Aim: find the pressure at which MgZnO2 (Cm) has a band gap of 2.09 eV, within 0.01 eV. The runs use PBEsol in the unnamed code. Worth bearing in mind that runs are limited to 0, 3, 6 and 12 GPa.

We begin at 0 GPa, which gives 1.88 eV. As the opening run used the end-most setting and the result was too low, the search can only go one way from here. 6 GPa gave 1.99 eV. On a straight line through the last two results, the target would lie at about 11.5 GPa. The nearest setting to hand is 12 GPa. It gives 2.09 eV. That is near enough to 2.09 eV. Search finished after three runs.